## A survey of crystals that contain sodium for a chosen effective electron mass

We seek, among 9 crystals that contain sodium, a crystal whose effective electron mass equals 0.13 mₑ to within 0.01 mₑ, calculating the effective electron mass of each candidate in turn with VASP using PBEsol.

As a starting point, the band gap of every candidate is available from earlier calculations, and these values are given in the following table.

```
candidate          band gap (eV)
NaCuH2Se2 (C2)               1.9
NaLi3H8N4 (C2)               2.6
Na2TeO3 (P-3)                3.2
NaSr2ClO6 (Fm-3m)            1.1
Na2Cd3Se3S (R3m)             1.0
Na2HgI4 (I-4)                2.2
Na2MgSe2 (Ibam)              2.1
Na2Se (Pn-3m)                1.4
CsRbNa2Be2F8 (P3)            6.3
```

For crystals that contain sodium, earlier results show that the band gap and the effective electron mass mostly rise together, with a larger band gap usually coinciding with a larger effective electron mass, and the search made use of this.

The first candidate is NaLi3H8N4, whose effective electron mass comes out as 0.52 mₑ.

Because the last value is too high, Na2Cd3Se3S is chosen next for its smaller band gap of 1.0 eV, yielding 0.12 mₑ.

This value matches the target of 0.13 mₑ within the tolerance, so this crystal is the one sought.